## Search over shear strain between [11-20] and [1-100] for a chosen mean nearest-neighbour distance of Al3SbAs2 (P3m1)

For Al3SbAs2 (P3m1), the shear strain between [11-20] and [1-100] that gives a mean nearest-neighbour distance of 2.513 Å, within 0.001 Å, is sought with PET-OMat-S calculations in UPET 0.3.1. The search is limited to runs at 0, +2.25, +4.5 and +6.75 %.

Run one: +6.75 %, with 2.507 Å. The first run used the extreme setting and gave a value that is too low, so only settings on one side remain. The next is +4.5 %, which gives 2.510 Å.

The last two runs, joined by a straight line, point to about +2.2 %. +2.25 % is the closest available and gives 2.513 Å. That meets the target of 2.513 Å within tolerance. The search stops here, after three runs.

Every run described, listed in order:

| strain (%) | mean nearest-neighbour distance (Å) |
|---|---|
| 6.75 | 2.507 |
| 4.5 | 2.510 |
| 2.25 | 2.513 |